We now ask at which biaxial strain in the (001) plane the in-plane stress of SrTi2PbO6 (P4/mmm) reaches 6.14 GPa, to within 0.70 GPa, and we answer this with calculations using PBE in the unnamed plane-wave code. The only settings at which we can run the calculation are -2, -1, +1 and +2 %.

Our first run is made at -2 % and returns -7.26 GPa.

We know that more stretching needs more tensile stress. With the current value too low, this points us toward +1 %, and the run there gives 3.09 GPa.

A straight line through the last two runs reaches the target at about +1.9 %. The nearest available setting is +2 %, which gives 5.88 GPa.

This meets the target of 6.14 GPa within the tolerance, which brings the search to an end.

The following table brings together the runs from the preceding discussion, arranged in the order in which they were done.

| strain (%) | in-plane stress (GPa) |
|---|---|
| -2 | -7.26 |
| 1 | 3.09 |
| 2 | 5.88 |